Setting the biaxial strain in the (001) plane to obtain a target density for Si3GeC2 (Imm2)

Our question concerns Si3GeC2 (Imm2): what biaxial strain in the (001) plane brings its density to 3.917 g/cm³, give or take 0.008 g/cm³? To find out, we run r2SCAN calculations in VASP. You are limited to the settings -3, -2, -1 and 0 %, and no runs can be made at values in between.

Our first run is at 0 %, and it comes out at 3.815 g/cm³.

Our current result is too low, and we know that stretching a crystal usually lowers its density. This tells us which side of the range to search, and the next run, with −2 %, gives 3.917 g/cm³.

The value 3.917 g/cm³ at −2 % meets the target, so we stop here, having made two runs.